This search asks which of 10 crystals that contain fluorine reaches an effective electron mass of 0.293 mₑ, with a tolerance of 0.030 mₑ. The calculations use rSCAN in VASP and treat the candidates one by one. Earlier calculations have already provided the band gap for every candidate, as shown in the table below.

```json
[
  {"candidate": "BiTeF (P6_3mc)", "band gap (eV)": 1.418},
  {"candidate": "LiGaF4 (P-43m)", "band gap (eV)": 6.448},
  {"candidate": "Cd2HgF6 (P-3m1)", "band gap (eV)": 2.516},
  {"candidate": "AgHF2 (R-3m)", "band gap (eV)": 1.907},
  {"candidate": "ZnCd2F6 (P-3m1)", "band gap (eV)": 3.526},
  {"candidate": "LiPF4 (P-43m)", "band gap (eV)": 3.595},
  {"candidate": "LaBiTe2F2 (P3m1)", "band gap (eV)": 1.245},
  {"candidate": "Rb2InAgF6 (Fm-3m)", "band gap (eV)": 2.205},
  {"candidate": "HfNF (half-Heusler)", "band gap (eV)": 4.412},
  {"candidate": "Rb2NaInF6 (Fm-3m)", "band gap (eV)": 6.438}
]
```

To choose among the candidates, we rely on earlier results for crystals that contain fluorine. In those, a larger band gap has mostly been accompanied by a larger effective electron mass.

The first candidate is LiGaF4, and the calculation gives an effective electron mass of 0.722 mₑ.

The result is too high. Following our rule, we turn to HfNF, which has a smaller band gap of 4.412 eV, and obtain 1.157 mₑ.

The rule of thumb did not work for HfNF, whose result lies further from the target. The band gap is evidently not the whole story, and we keep searching. Since the result is too high, the next candidate should have a smaller band gap. BiTeF, at 1.418 eV, gives 0.298 mₑ.

Since this result falls within the tolerance, we have found the crystal that matches 0.293 mₑ, after three runs.